Here there are 11 antimony-doped crystals that contain germanium, and the goal is the one whose substitution energy comes to 1.038 eV, within 0.070 eV. Each candidate is calculated separately with r2SCAN, using the unnamed code. The earlier calculations give us the distance to the site's neighbours of every candidate, as the table shows:

| candidate | crystal structure | defect | mean distance to neighbours (Å) |
|---|---|---|---|
| Si2GeSnC2 | P3m1 | Sb-doped, cell of 54 atoms | 2.439 |
| WMoSi2Ge2 | Cmmm | Sb-doped, cell of 36 atoms | 2.736 |
| Si4GeSn3 | P2 | Sb-doped, cell of 32 atoms | 2.709 |
| Zr3Ti3SiGe2 | P-62m | Sb-doped, cell of 54 atoms | 2.879 |
| SiGe6 | R-3m | Sb-doped, cell of 42 atoms | 2.635 |
| Zr5Ge3 | P6_3/mcm | Sb-doped, cell of 32 atoms | 3.022 |
| Si3GeO8 | C2 | Sb-doped, cell of 48 atoms | 1.955 |
| Si3GeSn2N8 | Pm | Sb-doped, cell of 28 atoms | 2.032 |
| Si4GeC3 | Amm2 | Sb-doped, cell of 32 atoms | 2.415 |
| SiGe4Sn5 | R3m | Sb-doped, cell of 30 atoms | 2.828 |
| FeGe | P2_13 | Sb-doped, cell of 32 atoms | 2.797 |

So, going by earlier results for antimony-doped crystals that contain germanium, a larger distance to the site's neighbours mostly means a lower substitution energy, and that is how the candidate is chosen. The first calculation is for Sb-doped Zr3Ti3SiGe2, and the result is 0.081 eV. The value is too low. The next choice is therefore Sb-doped Si4GeSn3, which has a smaller distance to the site's neighbours of 2.709 Å, and its result is 0.430 eV. Drawing a straight line through the last two points, the target should sit near a distance to the site's neighbours of 2.413 Å. The closest remaining candidate is Sb-doped Si4GeC3, at 2.415 Å, which gives 2.016 eV. A straight line through the last two results puts the target at a distance to the site's neighbours of about 2.596 Å. Among the candidates left, Sb-doped SiGe6 comes nearest with 2.635 Å, and it gives 1.069 eV. So this is the crystal we were looking for.